Setting the mean nearest-neighbour distance of Cu (hcp) by thickness of a film with (0001) faces

The task is to determine the thickness of a film with (0001) faces that brings the mean nearest-neighbour distance of Cu (hcp) to 2.5258 Å within 0.0005 Å. All runs use EAM in LAMMPS. The set of permitted settings is 6.3, 8.4, 10.5 and 12.6 Å. Runs outside this set are not possible.

A first calculation at 12.6 Å returns 2.5332 Å. The extreme setting used first gave a value above the target, so the search continues on one side only, with 8.4 Å. The result is 2.5259 Å. The target of 2.5258 Å is met within tolerance, and the search stops here.